At what pressure does the volume per atom of ZnGeN2 (P-6m2) come to 12.656 Å³, within 0.020 Å³? To answer this, we carried out PBE+D3(BJ) calculations with VASP 6.6.1. The setting can take only the values 0, 0.5, 1 and 1.5 GPa, and no other values were available for the calculations.

At 0 GPa, the first calculation yields 12.768 Å³. Our value is too high. We know that pressure lowers the volume per atom, so the next setting to try is 0.5 GPa, and it yields 12.647 Å³. This is within the tolerance, so the search is complete.